The aim here is to find the share of Pb replaced by Ge at which BaPb3 (R-3m) attains a mean nearest-neighbour distance of 2.888 Å, to within 0.030 Å. The answer comes from calculations with PBE, run in VASP. Calculations are available only at the following settings: 0, 22.2, 66.7, 77.8 and 100 %.

The first run, at 77.8 %, gives 2.966 Å. The value exceeds the target. Since one point alone gives no direction, a further run follows at 100 %, yielding 2.899 Å. With this result inside the tolerance, the search is complete after two runs.